Here the task is to tune the biaxial strain in the (100) plane until the mean nearest-neighbour distance of Ni3PtSi2Ge2 (Pm) is 2.3468 Å, within 0.0008 Å. The runs are done with PET-OMat-S in UPET. The available runs cover 0, +1.2, +2.4 and +3.6 %, and no other settings.

At +2.4 %, the first calculation gives 2.3561 Å. We move to 0 %, since the value so far is too high and stretching a crystal usually moves its atoms apart. This run gives 2.3466 Å. That meets the target of 2.3468 Å within the tolerance, and the search ends.